Reaching a target minimum direct gap in CaCd2P2 (P-3m1) by varying the pressure

To find the pressure at which CaCd2P2 (P-3m1) has a minimum direct gap of 1.952 eV, within 0.010 eV, a series of HSE06 calculations was run in Quantum ESPRESSO. The crystal structures used here had been relaxed beforehand with PBEsol. Only the settings 0, 1.5, 3 and 6 GPa were available for the runs.

We start at 0 GPa, where the calculation yields 1.658 eV. The opening run sat at one end of the available settings, and the value it produced was too low. The remaining candidates all lie on one side, so 3 GPa comes next. Its result is 1.819 eV. According to a straight line through the previous two runs, the target lies at about 5.5 GPa. At 6 GPa, the setting closest to this, the calculation gives 1.949 eV. Since this falls within the tolerance, the search is finished.